A screen of crystals of four elements for a target mean nearest-neighbour distance

Using PET-OMAD-S in UPET, we went through 12 crystals of four elements one candidate at a time, looking for one with a mean nearest-neighbour distance of 2.514 Å, within 0.020 Å. Below, the candidates are listed together with their known mean atomic mass.

| candidate | mean atomic mass (u) |
|---|---|
| ZrHfTi2Si4 (Pm) | 60 |
| SrCaSn2O6 (P4/mmm) | 46 |
| Sr2ZrTiO6 (Fm-3m) | 41 |
| Mg4Si3GeSe12 (R3) | 60 |
| Al4Te2SeS (Cm) | 59 |
| Sr2CdHg4Sn (R-3m) | 151 |
| AlGaCu2Se4 (P222_1) | 67 |
| TiTaNbCo9 (P4mm) | 71 |
| Sc4Ga3PN8 (Pm) | 33 |
| Rb2NaInF6 (Fm-3m) | 42 |
| ZrNb3Si2C6 (P3m1) | 42 |
| Li3PSe2S2 (Fmm2) | 34 |

Among crystals of four elements, a higher mean atomic mass has mostly gone together with a larger mean nearest-neighbour distance in earlier results. This trend guides which candidate we try next.

Calculating Mg4Si3GeSe12 first, we find a mean nearest-neighbour distance of 2.454 Å.

Since the value is too low, the next candidate should have a higher mean atomic mass. We chose AlGaCu2Se4, with 67 u, and found 2.394 Å.

The result for AlGaCu2Se4 moved away from the target, against the rule of thumb, so the mean atomic mass is not all that matters here. We continue the search. To bring the result up, we pick a crystal with a higher mean atomic mass, namely TiTaNbCo9 (71 u), and obtain 2.508 Å.

The result falls within the tolerance, so this is the crystal the search was after.